Finding the biaxial strain in the (001) plane at which Si2Ge (I-4m2) reaches a chosen volume per atom

Using VASP with LDA, several runs were made to find the biaxial strain in the (001) plane at which Si2Ge (I-4m2) has a volume per atom of 20.769 Å³, allowing a difference of 0.020 Å³. It should be kept in mind that runs are possible only at -1, -0.5, 0, +0.5 and +1 %.

A first run is made at 0 %, and it gives 20.654 Å³. At this stage the value is too low. Since stretching a crystal usually gives it more volume, the search moved to +1 %, and the calculation there gave 20.901 Å³. Drawing a straight line through the last two results puts the target at about +0.47 %. The closest available setting is +0.5 %, and there the value is 20.778 Å³. The target of 20.769 Å³ is reached at +0.5 %, where the value is 20.778 Å³. This needed three runs.